This section looks for the biaxial strain in the (001) plane that brings the mean nearest-neighbour distance of SnBr2 (Pnma) to 2.9459 Å within 0.0004 Å. Each run is a vdW-DF-C09 calculation in SIESTA. You can pick from -3.6, -2.4, -1.2 and 0 %, and no other settings are possible for the runs.

We start at 0 % and get 2.9392 Å.

The first run, at the outermost setting, gave a value that is too low. With that, the search can only move in one direction. Next comes −1.2 %, with a result of 2.9451 Å.

The last step went the right way but not far enough, so we go further, to −2.4 %. That gives 2.9460 Å.

This value is close enough to the target, and we stop after three runs.